The question is at which strain along [100] under uniaxial stress the volume per atom of Pb3SeS2 (Immm) reaches 27.81 Å³. A tolerance of 0.01 Å³ is allowed. Calculations with PET-MAD-S 1.6 in UPET 0.3.1 answer it. The search is limited to the settings -1.5, -0.75, 0, +0.75 and +1.5 %.

A run at 0 % comes first. It returns 27.68 Å³.

The value so far is too low. We know that stretching a crystal usually gives it more volume. The next setting is therefore +1.5 %. It gives 27.81 Å³. That lies within the tolerance. The search took two runs.